The mean nearest-neighbour distance of Al2PN (P3m1) was to be brought to 2.005 Å, within 0.001 Å, by choice of the biaxial strain in the (10-10) plane. The runs used r2SCAN in VASP. Only the settings -2.25, -1.5, -0.75 and 0 % were available for the runs.

At 0 %, the first run gave 2.022 Å. The next setting, -1.5 %, was chosen on the side indicated by the fact that stretching a crystal usually moves its atoms apart, as the value so far was too high. It gave 2.005 Å. With this the target was reached within the tolerance. The search took two runs in total.